# Step by step: screening point defects in crystals that contain oxygen for their defect formation energy

Here we search 12 point defects in crystals that contain oxygen for one with a defect formation energy of 5.3 eV, with a tolerance of 0.4 eV. Each step is a PBE calculation in VASP 6.6.1 for a single candidate. The following table collects the outward shift of the neighbours of each candidate from earlier calculations.

| candidate | crystal structure | defect | mean outward shift of neighbours (Å) |
|---|---|---|---|
| Sc2AlInO6 | R3 | Al-on-In antisite, cell of 40 atoms | -0.186 |
| In2CdO4 | spinel | O vacancy, cell of 27 atoms | -0.073 |
| MgZnO2 | P3m1 | Mg vacancy (site 3 of 3), cell of 35 atoms | 0.262 |
| Y2TaNbO8 | C2 | O vacancy (site 3 of 4), cell of 23 atoms | -0.136 |
| LiAg3O2 | Ibam | Li-on-Ag antisite (8-fold site), cell of 24 atoms | -0.231 |
| SrTiO3 | P4mm | O vacancy (4-fold site), cell of 39 atoms | 0.180 |
| LiNbO3 | R-3 | Nb vacancy, cell of 39 atoms | 0.496 |
| MgZn3O4 | P3m1 | Zn vacancy (site 2 of 3), cell of 31 atoms | 0.189 |
| Ba2ZrSnO6 | I4/m | Ba vacancy, cell of 29 atoms | 0.066 |
| Li2HfWO6 | R3 | Li vacancy (3-fold site), cell of 39 atoms | 0.177 |
| Li6BrClO2 | P4/mmm | Li vacancy (2-fold site), cell of 29 atoms | 0.119 |
| CsRbCl2O6 | R3m | Cl vacancy (site 2 of 2), cell of 29 atoms | -0.481 |

When we look at earlier results for point defects in crystals that contain oxygen, a larger outward shift of the neighbours tends to go with a higher defect formation energy. That gives us a sensible way to choose. To begin, we take the Li-on-Ag antisite in LiAg3O2, which gives -2.2 eV. The result is below the target. Following the rule of thumb, we move to a larger outward shift of the neighbours and choose the Li vacancy in Li2HfWO6 (0.177 Å), which gives 4.8 eV. If the outward shift of the neighbours and the result were linked by a straight line, the target would sit at about 0.206 Å. We choose the Zn vacancy in MgZn3O4, whose outward shift of the neighbours of 0.189 Å is closest, and get 5.3 eV. This crystal matches the target closely enough, and the search is complete.